## A target band gap among crystals of three elements

There are 14 candidates, all crystals of three elements. The goal is a band gap of 4.0 eV, with a tolerance of 0.2 eV. Calculations use PBE0@PBE in GPAW, one crystal at a time. Structure relaxation used a different method: PBEsol. The table below gives the known mean atomic mass of each candidate.

```
candidate  structure  mean atomic mass (u)
AlGaO3           R32                 28.94
SrHfO3        P4/mbm                 62.82
KYSe2           R-3m                 71.49
RbKCl2          R-3m                 48.87
GaAlSb2          R3m                 85.06
SiGeO4          P321                 27.45
YTaO4          P-4m2                 55.64
BaSr2S3        P-3m1                 68.12
GaBO3           R-3c                 25.71
Hf3GeO8         C2/m                 61.34
Zr2HfO6           C2                 50.77
SiGe3O8          R-3                 31.16
SrMg2Bi2       P-3m1                110.84
GaBP2          P-4m2                 35.62
```

Earlier results for crystals of three elements show a trend. Those with a higher mean atomic mass mostly have a smaller band gap. This guides the choice.

1. The opening candidate, SrMg2Bi2, yields 1.7 eV.
2. Too low. KYSe2, with a lower mean atomic mass of 71.49 u, comes next. It yields 3.5 eV.
3. A straight line through the last two results puts the target at a mean atomic mass of about 60.56 u. Of the remaining candidates, Hf3GeO8 comes nearest, at 61.34 u. It gives 5.0 eV.
4. Fitting a straight line to the last two points gives a mean atomic mass of about 68.11 u. BaSr2S3, at 68.12 u, is the nearest match left. It yields 3.9 eV.

This is the crystal that was looked for. The search took four runs.